I want the share of P replaced by As that brings the heat capacity at 300 K of TaP (I4_1md) to 22.32 J/(K·mol of atoms), within 0.08 J/(K·mol of atoms), and I find it through PET-OMAD-S calculations in UPET. Only the following settings can be used for a run: 0, 25, 50, 75 and 100 %.

The run at 100 % comes first and gives 23.43 J/(K·mol of atoms). Because the first run, at the end of the range, gave a value that was too high, I could only move in one direction. I chose 50 % and obtained 22.68 J/(K·mol of atoms).

A straight line through the last two runs reaches the target at about 26 %. The nearest available setting is 25 %, which gives 22.27 J/(K·mol of atoms). The search is complete after three runs, as the result falls within the tolerance.

The table below lists every run described above, in the order I made them.

```json
[
  {"share replaced (%)": 100, "isobaric heat capacity at 300 K (J/(K·mol of atoms))": 23.43},
  {"share replaced (%)": 50, "isobaric heat capacity at 300 K (J/(K·mol of atoms))": 22.68},
  {"share replaced (%)": 25, "isobaric heat capacity at 300 K (J/(K·mol of atoms))": 22.27}
]
```